Finding a crystal with a set density of states near the Fermi level among crystals that contain strontium

The task is to find, among 13 crystals that contain strontium, a crystal whose density of states near the Fermi level is 0.438 states/eV per atom to within 0.010 states/eV per atom. Each candidate is calculated separately using ABINIT with PBE. The crystal structures used here had already been relaxed with PBEsol before I ran these calculations. The mean atomic mass of each candidate is already known and is listed below.

```json
[
  {"candidate": "BaSrSi4", "structure": "P2/m", "mean atomic mass (u)": 56.22},
  {"candidate": "SrYPt4C4", "structure": "F222", "mean atomic mass (u)": 100.49},
  {"candidate": "SrSi2", "structure": "R-3m", "mean atomic mass (u)": 47.93},
  {"candidate": "SrCuH3", "structure": "cubic perovskite", "mean atomic mass (u)": 30.84},
  {"candidate": "Sr2HfNbO6", "structure": "P4/mmm", "mean atomic mass (u)": 54.26},
  {"candidate": "Sr2ZrNbO6", "structure": "P4/mmm", "mean atomic mass (u)": 45.54},
  {"candidate": "SrTaP2Cl", "structure": "Ima2", "mean atomic mass (u)": 73.19},
  {"candidate": "Sr2TiTaO6", "structure": "P4/mmm", "mean atomic mass (u)": 50.01},
  {"candidate": "Sr2InTlHg4", "structure": "R-3m", "mean atomic mass (u)": 162.10},
  {"candidate": "SrTi2SnS6", "structure": "P4/mmm", "mean atomic mass (u)": 49.44},
  {"candidate": "SrYIr4C4", "structure": "F222", "mean atomic mass (u)": 99.34},
  {"candidate": "Sr3Al2Sn2", "structure": "Immm", "mean atomic mass (u)": 79.18},
  {"candidate": "SrTaP2I", "structure": "Ima2", "mean atomic mass (u)": 91.48}
]
```

Earlier results for crystals that contain strontium show that those with a higher mean atomic mass mostly have a higher density of states near the Fermi level, and I used this to guide my choice.

I started with SrYPt4C4. Its density of states near the Fermi level comes out as 0.449 states/eV per atom. Since the result is too high, I moved to SrTaP2I, whose mean atomic mass is lower at 91.48 u. The result is 0.272 states/eV per atom. Drawing a straight line through the two latest results suggests a mean atomic mass of roughly 99.93 u. The closest remaining crystal is SrYIr4C4, at 99.34 u, which yields 0.436 states/eV per atom. With 0.436 states/eV per atom for SrYIr4C4, the target of 0.438 states/eV per atom is met. In all I made three runs.